### Which thickness of a film with (110) faces brings InAs (zinc blende) to the target minimum direct gap?

This part looks for the thickness of a film with (110) faces that gives InAs (zinc blende) a minimum direct gap of 0.67 eV, within 0.01 eV. All runs use PBE+D3(BJ) in VASP 6.6.1. For the structures, we relied on a prior relaxation with PBEsol. We can only run the calculation at 6.4, 8.6, 10.7 and 12.9 Å.

The first run, at 12.9 Å, gives 0.59 eV. A first run at the outermost setting gave a value that was too low. The only way to go from there is toward the other end, so we tried 10.7 Å next and got 0.67 eV. That is within the tolerance, so the search stops here.